This part of the report searches 12 crystals that contain aluminium for one with a density of 8.3 g/cm³, within 0.2 g/cm³, and the density of each candidate is calculated in turn with PBE in VASP 6.6.1. Since the mean atomic mass is already available for every candidate, it is given in the following table.

| candidate | structure | mean atomic mass (u) |
|---|---|---|
| Al5InN6 | R32 | 28 |
| AlNi6Bi | Pmm2 | 74 |
| AlAu2 | I4/mmm | 140 |
| Cs2AlAgBr6 | Fm-3m | 88 |
| LiCr4AlS8 | F-43m | 36 |
| YAl3N4 | Pm-3m | 28 |
| Al5Ga3Au4 | P-43m | 94 |
| TaAlCo4 | F-43m | 74 |
| Al8Bi2Sb3As3 | Fmm2 | 76 |
| TaAl7Rh3W | P312 | 72 |
| AlAgTeSe | Cc | 85 |
| Ti3AlC2 | P6_3/mmc | 32 |

Since earlier results for crystals that contain aluminium show that a higher mean atomic mass generally comes with a higher density, this was used as a guide in the search.

I started with TaAl7Rh3W, and its density comes out as 7.8 g/cm³.

This is too low, so the next candidate should have a higher mean atomic mass: Al8Bi2Sb3As3, with a mean atomic mass of 76 u, which gives 4.5 g/cm³.

The value for Al8Bi2Sb3As3 moved away from the target instead of toward it, so the mean atomic mass is not the whole story, and further candidates were tried. Because the last result is too low, Al5Ga3Au4 was taken next, as its mean atomic mass of 94 u is higher, and the calculation gives 8.3 g/cm³.

As this falls within the allowed deviation from 8.3 g/cm³, this crystal is the one that was sought, and the search stopped here.